This section searches 15 crystals of 5 elements for a density of 5.2 g/cm³, within 0.2 g/cm³. Each candidate is calculated in turn with PBE+D3(BJ) in VASP 6.6.1.

The mean atomic mass is known for all candidates. The table lists it.

```
candidate	structure	mean atomic mass (u)
Cs2SnPbBr3Cl3	Pm	94
PtSnTe2SeS	P3m1	113
Sc4SbAs3Te4Se8	R3m	83
TaNbPt2Se7S	Pm	104
Al2GaB3P3N3	P-62m	24
Al4In4Te2Se3S3	P3m1	72
ZrTaW2SeS7	Pm	79
VWTe2SeS	P3m1	100
ZrHfSn2Se2S6	P3m1	71
Ti3MoTe3Se4S	Pm	81
ZnCdAsPS6	P1	48
Re2W2Te3SeS4	Pm	111
Bi3Sb4AsTe6Se6	Pm	121
Zr2TiSnN4Cl4	Fmm2	46
MgCdGeSnO6	R3	42
```

Among crystals of 5 elements, a higher mean atomic mass mostly goes with a higher density. The search uses this to pick candidates. Candidate 1 is Ti3MoTe3Se4S, with a density of 6.2 g/cm³. The result is too high. So the search turns to a lower mean atomic mass. The choice is ZrHfSn2Se2S6, at 71 u. Its result is 5.2 g/cm³. This value is close enough to the target. No further crystal is checked.